Search over biaxial strain in the (010) plane for a target volume per atom of MgZn3O4 (Pm)

For MgZn3O4 (Pm), the biaxial strain in the (010) plane is sought at which the volume per atom equals 11.745 Å³ to within 0.010 Å³. The runs were made in VASP with PBEsol. Runs are possible at -0.75, 0, +0.75 and +1.5 % and at no other settings.

A first run was made at 0 %, giving 11.844 Å³. The value obtained so far is too high. Since stretching a crystal usually gives it more volume, the next run is made with -0.75 %, which gives 11.752 Å³. The value is accepted, since it falls within the tolerance of the target. The search ends after two runs.